Here, MACE-MPA-0 calculations in MACE locate the biaxial strain in the (001) plane that gives ZrNiSi2 (Pmn2_1) a strain normal to the plane of -1.614 % to within 0.200 %. Only the settings -1.6, -0.8, +0.8 and +1.6 % are available for this search.

Starting at -1.6 %, the calculation gives 2.087 %. The current value is too high. It is known that a crystal that is stretched in a plane usually gets thinner across it. This points the search to -0.8 %, and the run there gives 1.031 %.

The direction is right, the step too small. The next run, at +1.6 %, gives -1.662 %. This lies within the tolerance, so the search stops here.